# Target density of states near the Fermi level across crystals that contain yttrium

Which of 11 crystals that contain yttrium has a density of states near the Fermi level of 0.53 states/eV per atom, within 0.04 states/eV per atom? The density of states near the Fermi level is calculated with PBEsol in the unnamed code, one candidate at a time. Earlier calculations provide these mean nearest-neighbour distances for the candidates:

| candidate | mean nearest-neighbour distance (Å) |
|---|---|
| YMnCo (Imma) | 2.6326 |
| YIr5 (P6/mmm) | 2.6841 |
| Y5AuTe4 (I4/m) | 2.9420 |
| YNiC2 (Amm2) | 1.8165 |
| YTiGe (P4/nmm) | 2.7948 |
| LuYCu2 (Heusler) | 2.9284 |
| YCu2 (Imma) | 2.6065 |
| YPtSn (half-Heusler) | 2.8431 |
| Y3InO (Pm-3m) | 2.5555 |
| ThY (CsCl type) | 3.4205 |
| YTe (WC type) | 3.0739 |

Among crystals that contain yttrium, earlier results link a larger mean nearest-neighbour distance to a higher density of states near the Fermi level in most cases. The search uses this. The first run, on YTiGe, yields 1.07 states/eV per atom. Too high, so the search moves to a smaller mean nearest-neighbour distance and takes Y3InO (2.5555 Å), which yields 0.55 states/eV per atom. This crystal fits the target, and no further candidates are needed.